Task for FeTe (P4/nmm): tune the number of layers until the mean nearest-neighbour distance hits 2.5580 Å, within 0.0002 Å. All runs use PBE+D3(BJ) in GPAW 26.7.0. The only settings we can calculate are 1, 2, 3 and 4 layers.

We begin with 1 layer, which yields 2.5480 Å. Since the first run already uses an extreme setting and its value is too low, the search can only move one way. 2 layers is next and gives 2.5546 Å. We continue in the same direction, to 3 layers, since the last step falls short. Result: 2.5574 Å. Right direction, too short a step. The next run at 4 layers gives 2.5579 Å. The result falls within the tolerance, and the search ends.

The following table collects the runs above in chronological order.

```
layers,mean nearest-neighbour distance (Å)
1,2.5480
2,2.5546
3,2.5574
4,2.5579
```